### Finding the thickness of a film with (010) faces that gives SiO2 (Pna2_1) the wanted minimum direct gap

At which thickness of a film with (010) faces does the minimum direct gap of SiO2 (Pna2_1) reach 4.484 eV, within 0.010 eV? I answer this question with r2SCAN calculations in the unnamed code. For this question, I am limited to 7.1, 10.7, 14.2 and 17.8 Å.

I begin at 17.8 Å, which gives 4.574 eV. My first run used a setting at the end of the range, and its value came out too high. Only settings on one side remain, so I try 14.2 Å next, which gives 4.543 eV. The last step went the right way but not far enough, so I go further, to 10.7 Å. It gives 4.483 eV. With this I have reached 4.484 eV within the tolerance, after three runs in all.